The question addressed here is what biaxial strain in the (001) plane gives Ba2BiSbO6 (Fm-3m) a minimum direct gap of 2.987 eV, allowing a deviation of 0.009 eV. It is answered by calculations with revPBE in Quantum ESPRESSO. The geometries were taken from an earlier relaxation performed with r2SCAN. The setting may take the values -1.2, 0, +1.2 and +2.4 % and no others.

Starting at -1.2 %, the calculation returns 3.039 eV.

The value from the first run, taken at an end of the range, was too high. Since the search cannot go further in that direction, it proceeds to 0 %, where the value is 2.988 eV.

This agrees with the target of 2.987 eV within the tolerance, and the search ends after two runs.